The task was to find the biaxial strain in the (001) plane at which the in-plane stress of Si3N4 (I-43d) reached -6.55 GPa, within 0.70 GPa. This was determined with LDA calculations in SIESTA. Runs were possible only at -2, -1, +1 and +2 %.

The first run, at -1 %, gave -3.58 GPa. Because more stretching needs more tensile stress, and because the value so far was too high, the search continued with -2 %. This run gave -7.02 GPa. That value lay within the tolerance, and the search was closed.